**How to find the biaxial strain in the (100) plane that gives TiO2 (Pnma) a wanted volume per atom**

Here we search for the biaxial strain in the (100) plane that gives TiO2 (Pnma) a volume per atom of 11.436 Å³, with a tolerance of 0.020 Å³, by running PBEsol calculations in the unnamed plane-wave code. Runs are available at -1.2, 0, +1.2 and +2.4 % and at no other settings.

Our starting point is -1.2 %, which gives 11.146 Å³. A value that is too low can be corrected with some basic physics: stretching a crystal usually gives it more volume. So we move to +1.2 %. This gives 11.445 Å³.

This result is close enough to the target, so the search stops after two runs. For the exact value of 11.436 Å³, interpolation between the runs suggests about +1.13 %.